We look for the pressure at which the change in volume per atom of CuPt (P4/mmm) equals −1.53 %, allowing a tolerance of 0.20 %. The answer comes from calculations with MEAM in LAMMPS 22 Jul 2025. Calculations are available only at the following settings: 3, 6, 9 and 12 GPa.

We begin at 12 GPa, where the calculation gives −5.68 %.

Run one used an extreme setting and fell short of the target. With only one direction left to try, 9 GPa came next and gave −4.42 %.

The last two results, joined by a straight line, reach the target at about 2.1 GPa. Taking the nearest available setting, 3 GPa, gives −1.60 %.

This is within the tolerance, so the search ends here.